The in-plane stress of Fe3Ni2AgPt6 (C2/m) is to reach -8.52 GPa, within 0.80 GPa, by choice of the biaxial strain in the (010) plane. Runs use PBE in VASP. Runs are possible only at the following settings: -2.4, -1.2, +1.2 and +2.4 %.

The first run, at +1.2 %, gives 4.09 GPa. So far the result is too high, and because more stretching needs more tensile stress, the search moves to -2.4 %: -8.56 GPa. This is within the tolerance. The search is complete after two runs.